The aim is to find, among 8 crystals that contain silicon, one whose effective electron mass equals 0.20 mₑ within 0.02 mₑ. Candidates are calculated one at a time with mTASK, using VASP. All structures used here were relaxed beforehand with HSE06.

For each candidate, the band gap from earlier calculations is given below.

```
candidate    structure  band gap (eV)
SnSiO4            P321            4.3
CdCuAgSiTe4        I-4            1.2
SiO2          P6_3/mmc            9.1
Mg2SiSnAs4         I-4            2.2
Cd2Si2AsP3          C2            2.3
Ag2SiTe3        Cmc2_1            1.4
Zn2SiO4           Cmmm            3.6
CdSiP2           I-42d            2.3
```

The choice of candidates follows a trend from earlier results for crystals that contain silicon: a larger band gap mostly comes with a larger effective electron mass. The calculation begins with Zn2SiO4 and yields 0.30 mₑ. The value is too high. We therefore turn to Cd2Si2AsP3, whose band gap is smaller at 2.3 eV, and obtain 0.35 mₑ. Contrary to the rule of thumb, Cd2Si2AsP3 moved the result away from the target. The band gap thus does not determine the outcome alone, and the search goes on. Being above the target, the result calls for a smaller band gap. The next candidate, CdCuAgSiTe4 at 1.2 eV, gives 0.14 mₑ. Linear estimation from the last two results points to a band gap of about 1.5 eV. We take Ag2SiTe3, whose band gap of 1.4 eV is the closest available, and obtain 0.20 mₑ. This matches the target of 0.20 mₑ, so the search ends with this crystal.